Among 8 crystals that contain zirconium, one with a formation energy within 0.060 eV/atom of -2.878 eV/atom is sought. Calculations with LDA in SIESTA are run for one candidate at a time.

From earlier calculations, the candidates have the following values of the mean nearest-neighbour distance.

| candidate | mean nearest-neighbour distance (Å) |
|---|---|
| PbZrO3 (P4mm) | 2.1343 |
| SrZrN2 (R-3m) | 2.3391 |
| ZrTi3Si3Ge (Pm) | 2.5064 |
| ZrSe2 (P6_3/mmc) | 2.6919 |
| ZrSi4Sn3S2O14 (Pm) | 1.7388 |
| ZrZnIr2 (Heusler) | 2.6922 |
| ZrCoSi2 (Pmn2_1) | 2.4023 |
| CaZrN2 (R-3m) | 2.2874 |

Within crystals that contain zirconium, earlier results point to a higher formation energy for those with a larger mean nearest-neighbour distance, in most cases. This serves as a guide in the search.

Starting with ZrSe2, the calculation gives -1.251 eV/atom. The result exceeds the target. Moving to a smaller mean nearest-neighbour distance, the next candidate is PbZrO3 (2.1343 Å), which gives -2.870 eV/atom. The search ends here, since this crystal meets the target of -2.878 eV/atom.